My question here is which of 9 films that contain indium reaches a work function of 4.22 eV, with a tolerance of 0.03 eV. I answered it by calculating candidates one after another with PBEsol in VASP.

For each candidate I already have the mean nearest-neighbour distance from previous calculations, which the following table lists.

```
candidate           crystal structure                     film  mean nearest-neighbour distance (Å)
InP(001)                    rock salt                   13.6 Å                                 2.70
In2AuSn2(010)                    Fmm2                    9.7 Å                                 2.99
In2SbN(100)                         –   12 Å, N at the surface                                 2.54
Ga4In6As5P5(11-20)                  –  10 Å, Ga at the surface                                 2.60
InBi(110)                 zinc blende                    7.1 Å                                 2.91
InSb(100)                        Imm2                   11.2 Å                                 3.03
Al16Ga2In3(100)                     –  14 Å, Ga at the surface                                 2.79
Ga2InSb2P(010)                   Imm2                    6.4 Å                                 2.57
GaInBi2(001)                    P-4m2                   14.4 Å                                 3.00
```

My choice is guided by earlier results for films that contain indium, in which those with a larger mean nearest-neighbour distance mostly show a smaller work function.

The search starts with InP(001). Its work function is 4.64 eV. Too high. The next choice is therefore GaInBi2(001), with a larger mean nearest-neighbour distance of 3.00 Å. Its result is 4.34 eV. Since the value exceeds the target, the next candidate should have a larger mean nearest-neighbour distance. I chose InSb(100) (3.03 Å) and obtained 4.20 eV. I stop here, since this crystal meets the target of 4.22 eV.